Calculations with LDA in VASP 6.6.1 are used to locate the biaxial strain in the (010) plane at which the volume per atom of BN (Fmm2) reaches 9.017 Å³ to within 0.040 Å³. Runs are limited to 0, +1.5, +3 and +4.5 %, and no intermediate settings are available.

At 0 %, the starting point, the result is 8.743 Å³. Physically, stretching a crystal usually gives it more volume. As the value so far is too low, the next run was made with +1.5 %, which yields 9.006 Å³. The target value is thus reached within the tolerance, and the search ends at this point.